# Search of crystals that contain magnesium for a specified value of minimum direct gap

Among 14 crystals that contain magnesium, which one has a minimum direct gap of 3.081 eV, to within 0.090 eV? Candidates are calculated one after the other with PBE in CP2K. The crystal structures used in these calculations had previously been relaxed with r2SCAN.

The known values of mean atomic mass for the candidates are given below.

| candidate | mean atomic mass (u) |
|---|---|
| MgZr2ZnO6 (Cm) | 36.81 |
| MgZnO2 (R-3m) | 30.42 |
| LaMgAlO4 (I4mm) | 36.31 |
| Mg6TeSeO12 (R-3) | 27.22 |
| Y2Mg3P4 (P-43m) | 41.62 |
| BaMgSe2O7 (Ama2) | 39.23 |
| MgTiO3 (R3c) | 24.03 |
| LiMgAs (half-Heusler) | 35.39 |
| Sr2MgWO6 (I4/m) | 47.94 |
| Mg2TiGeO6 (Cc) | 26.51 |
| LaMgScO4 (I4mm) | 38.88 |
| MgGe2TeO6 (Fm-3m) | 39.32 |
| Mg2SiO4 (Pnma) | 20.10 |
| Mg2GeSnO6 (Cc) | 33.59 |

In earlier results for crystals that contain magnesium, those with a higher mean atomic mass have mostly shown a smaller minimum direct gap. The search makes use of this relation when selecting candidates.

For Mg2GeSnO6, the first crystal considered, the calculation gives 2.409 eV. As the result is too low, a candidate with a lower mean atomic mass is taken next. For Mg6TeSeO12 (27.22 u), the calculation gives 2.998 eV. The calculation for Mg6TeSeO12 yields 2.998 eV, which is within the tolerance. This concludes the search after two runs.